**Finding the biaxial strain in the (110) plane for a set density of states near the Fermi level in Ir (fcc)**

At which biaxial strain in the (110) plane does the density of states near the Fermi level of Ir (fcc) come to 0.828 states/eV per atom, within 0.004 states/eV per atom? Calculations with rMS-RPBEl in VASP answer this. Runs are possible at -3, -1.5, 0, +1.5 and +3 % only.

The initial setting is 0 %, and the result is 0.868 states/eV per atom. The result lies above the target. A second run at +1.5 % shows the direction and gives 0.907 states/eV per atom. A straight line through the two latest results meets the target near −1.5 %. The closest available setting is −1.5 %, which gives 0.840 states/eV per atom. The value moved toward the target without reaching it. A run further on, at −3 %, gives 0.829 states/eV per atom. With this result inside the tolerance, the search concludes after four runs.

The following table gives all runs in the order in which they were made.

| strain (%) | DOS within 0.2 eV of the Fermi level (states/eV per atom) |
|---|---|
| 0 | 0.868 |
| 1.5 | 0.907 |
| −1.5 | 0.840 |
| −3 | 0.829 |